**Films with (100) faces that contain nitrogen screened for ionisation energy**

To identify a crystal with an ionisation energy of 4.8 eV (tolerance 0.1 eV) among 9 films with (100) faces that contain nitrogen, candidates were calculated sequentially with PBE in GPAW. Values of mean nearest-neighbour distance for each candidate, from earlier calculations, are listed below.

| candidate | crystal structure | film | mean nearest-neighbour distance (Å) |
|---|---|---|---|
| ZnGeN2(100) | Pna2_1 | 11.0 Å | 1.8765 |
| YScAlN3(100) | C2/m | 9.6 Å | 2.0310 |
| ScAlN2(100) | C2/m | 13.1 Å | 2.0903 |
| HfNF(100) | Pmn2_1 | 6.6 Å | 2.0016 |
| In2AsN(100) | Pmn2_1 | 3.9 Å | 2.2032 |
| SiGeN2O(100) | P2_1 | 19.3 Å | 1.7080 |
| AlB2N3(100) | Imm2 | 8.2 Å | 1.5862 |
| Si2GeN4(100) | P2_1/m | 13.5 Å | 1.7484 |
| MgSiN2(100) | Pna2_1 | 8.0 Å | 1.7776 |

Among films with (100) faces that contain nitrogen, a larger mean nearest-neighbour distance has mostly been found together with a lower ionisation energy in earlier results. This trend is used to select candidates.

The first candidate is Si2GeN4(100). Its ionisation energy comes out as 6.8 eV. The result exceeds the target. The next candidate has a larger mean nearest-neighbour distance: ScAlN2(100) (2.0903 Å), which gives 4.1 eV. From a straight line through the two most recent results, the target lies at a mean nearest-neighbour distance of about 2.0017 Å. The next run is therefore HfNF(100) (mean nearest-neighbour distance 2.0016 Å), giving 4.9 eV. The result matches the target, which identifies this crystal as the one sought and ends the search.